**How I found the pressure for a chosen Poisson's ratio in BeSe (zinc blende)**

Here the goal is a Poisson's ratio of 0.278 for BeSe (zinc blende), to within 0.004, by adjusting the pressure. I did the calculations with PBEsol in Quantum ESPRESSO 7.5. For this I'm restricted to runs at 0, 5, 10 and 20 GPa.

I started at 5 GPa and got 0.257.

That falls short of the target. With only one run the direction is unknown, so I checked 20 GPa, which gives 0.315.

Fitting a straight line to the last two points puts the target near 10.4 GPa, so I ran the closest available setting, 10 GPa, and got 0.281.

Since this is within the tolerance, I ended the search here.